We sought the share of Na replaced by Li at which the Poisson's ratio of NaBr (rock salt) reached 0.256 to within 0.001, using PBEsol calculations in VASP 6.6.1. Only the settings 0, 25, 50, 75 and 100 % were accessible to the calculations.

The first run, at 75 %, gave 0.243. Too low, with no direction known from one run: the next run was at 100 % and gave 0.230.

Following a straight line through the previous two runs to about 50 %, we ran at the nearest setting, 50 %, and obtained 0.252. Moving further in the same direction, we ran at 25 % and obtained 0.259. The search ended without a match. 25 % and 50 % were adjacent settings whose results bracketed 0.256, yet both fell outside the tolerance. 25 % came closest with 0.259. Linear interpolation put the target at roughly 36 %.